The question was at which pressure the lattice parameter a of Cd (hcp) comes to 3.016 Å, within 0.001 Å. We answered it with SevenNet-0 calculations in SevenNet. Runs can be performed at 0, 1, 2 and 3 GPa, and at no other setting.

The first run, at 0 GPa, gave 3.037 Å. So far the result is too high. It is known that pressure usually shortens the lattice parameters. The search therefore moves to 1 GPa. There the value is 3.025 Å. The last two runs define a straight line that meets the target at roughly 1.7 GPa. The nearest setting we could use was 2 GPa, and it gave 3.016 Å. This meets the tolerance. In total, the search required three runs.